**Finding a given ionisation energy among films that contain germanium**

Which of 12 films that contain germanium has an ionisation energy of 6.58 eV, within 0.20 eV? The ionisation energy is calculated with HSE06@PBE in GPAW, one candidate at a time. Structure relaxation was done separately, with PBEsol.

The table lists the band gap of each candidate from earlier calculations.

| candidate | crystal structure | film | band gap (eV) |
|---|---|---|---|
| Ge2TeS(11-20) | R3m | 4.0 Å | 1.454 |
| SiGeO4(010) | Pc | 15.3 Å | 3.445 |
| SiGe(100) | Imm2 | 5.9 Å, H-capped | 2.190 |
| Mg2Si3GeN6(110) | – | 10 Å, Ge at the surface | 3.173 |
| GeSe2(110) | I-42d | 12.2 Å | 2.346 |
| In2Ge2O7(110) | C2/m | 15.7 Å | 3.438 |
| GeSe(11-20) | R3m | 11.7 Å | 1.030 |
| Hf3Ge2O10(001) | – | 8 Å, Ge at the surface | 4.328 |
| GeSnO4(100) | P-42_1m | 9.2 Å | 3.299 |
| SiGe2Sn(110) | I-42d | 10.3 Å, H-capped | 1.507 |
| Ge2SnC3(010) | Imm2 | 5.0 Å, H-capped | 3.469 |
| HfGeTe4(110) | Cmc2_1 | 11.5 Å | 1.132 |

Among films that contain germanium, those with a larger band gap mostly have a higher ionisation energy. We use this trend to choose the next candidate.

1. The search begins with SiGe2Sn(110). The result is 4.78 eV.
2. This is too low. The next candidate should have a larger band gap. GeSe2(110), at 2.346 eV, gives 6.69 eV.

Its result meets the target of 6.58 eV. This crystal is the answer.